Which of 12 crystals that contain germanium has an effective hole mass of 0.552 mₑ, within 0.030 mₑ? The effective hole mass is calculated for one candidate at a time, with LDA in SIESTA. The geometries used here were relaxed with another method, rev-vdW-DF2. The table below gives the band gap for each candidate. The values come from earlier calculations.

```
candidate   structure  band gap (eV)
Ge3SnTeSe3         Pm          0.472
Ge3Cl8         P2_1/c          1.407
Ge2SeS         P2_1/m          0.863
GeSnO2         Cmc2_1          1.401
Ge4TeSe2S          Pm          0.512
ScGe2SbTe5       P3m1          0.398
Ge3SnSe2S2         Pm          0.712
GeBiSbSe4         R3m          0.305
GeSnSe2        Pmc2_1          0.591
GeSnPI         Pmn2_1          0.842
Ge8Se7S            Cm          0.703
GeBiSbTe4         R3m          0.324
```

Among crystals that contain germanium, earlier results link band gap and effective hole mass. A larger band gap mostly means a larger effective hole mass. We pick candidates on that basis. Start with GeSnPI. The result is 0.672 mₑ. Above the target. The next candidate, Ge3SnSe2S2, has a smaller band gap of 0.712 eV. It gives 0.544 mₑ. So this is the crystal we wanted. It meets 0.552 mₑ.